### Matching a wanted ionisation energy within films that contain selenium

There are 13 candidates, all films that contain selenium. The goal is an ionisation energy of 5.90 eV, with a tolerance of 0.06 eV. Calculations use LDA in SIESTA 5.4.2, one crystal at a time. The geometries are PBE-relaxed.

Each candidate has a band gap from earlier calculations. These are listed below.

| candidate | crystal structure | film | band gap (eV) |
|---|---|---|---|
| PtTeSe(11-20) | P3m1 | 3.9 Å | 0.569 |
| Li3PSe2S2(100) | P-42_1m | 15.4 Å | 1.876 |
| Mg3Se2S(11-20) | P3m1 | 4.2 Å | 3.229 |
| Y2Al2SeO5(11-20) | – | 11 Å, Se at the surface | 2.560 |
| Ga2Se3(010) | Cc | 18.0 Å | 1.049 |
| AlInCu2Se4(11-20) | P-3m1 | 7.9 Å | 1.615 |
| ZnHg2Te2Se(100) | I-4m2 | 6.7 Å | 1.014 |
| GeSe2(110) | I-42d | 6.4 Å | 1.421 |
| ZrCdSeC(11-20) | P3m1 | 6.0 Å | 1.153 |
| ZnSe(11-20) | – | 8 Å, Se at the surface | 2.180 |
| Zn2Hg3Te3Se2(11-20) | R3m | 4.5 Å | 1.865 |
| NaBiSe2(001) | Fd-3m | 9.1 Å | 1.225 |
| Zn4SeS3(010) | Cm | 3.9 Å | 3.050 |

The choice is guided by earlier results for films that contain selenium. There, a larger band gap usually means a higher ionisation energy.

Candidate one is Ga2Se3(010). Result: 5.56 eV. The value lies below the target. A candidate with a larger band gap is needed. GeSe2(110), at 1.421 eV, gives 5.92 eV. This crystal meets the target of 5.90 eV. The search stops.